## The density of crystals that contain magnesium and the choice of one crystal to match a target

Using PBE in the unnamed plane-wave code, we calculated the density of one candidate at a time, looking among 11 crystals that contain magnesium for a value of 4.24 g/cm³ within 0.10 g/cm³. The mean atomic mass of each candidate was already known and was listed in the table below.

| candidate | mean atomic mass (u) |
|---|---|
| MgCdSn2PbS5 (I4mm) | 74 |
| MgMnTe2 (P-4m2) | 84 |
| Mg2Hg2TeSe3 (P3m1) | 102 |
| Mg2ZnCd3Se5S (P3m1) | 73 |
| Li2MgSiS4 (Pmn2_1) | 24 |
| CaMgGeSe3 (P-6) | 62 |
| Mg5Zn3 (Amm2) | 40 |
| MgWO4 (I4_1/amd) | 45 |
| MgScTlAg (F-43m) | 95 |
| Mg2Zn2TeSe3 (P3m1) | 68 |
| MgIn3 (I4/mmm) | 92 |

Earlier data on crystals that contain magnesium showed a higher mean atomic mass mostly paired with a higher density. The next candidate was chosen with this in mind.

A first run was made for CaMgGeSe3, giving 3.99 g/cm³. Since the value was below the target, the search moved to a higher mean atomic mass with Mg2Zn2TeSe3, at 68 u, which gave 4.20 g/cm³. With the value inside the tolerance around the target of 4.24 g/cm³, this crystal was the answer, found after two runs.